The aim is to find the strain along [1-100] under uniaxial stress that gives InBO3 (R-3c) a minimum direct gap of 3.24 eV, within 0.01 eV. This is worked out with a series of calculations using PBEsol in Quantum ESPRESSO. Results can be obtained for -2, -1, 0, +1 and +2 % and nothing in between.

A first calculation at 0 % yields 3.35 eV. The value is above the target, and it is not yet clear which way the setting should change. At +1 % the result is 3.29 eV. A linear estimate from the last two runs points to about +1.8 %. The nearest setting we can use is +2 %, and it gives 3.23 eV. This meets the target of 3.24 eV within the tolerance, so no further runs are needed. In all, the search took three runs.

The table below lists every run described above, in the order in which they were made.

```
strain (%)  minimum direct gap (eV)
0                              3.35
1                              3.29
2                              3.23
```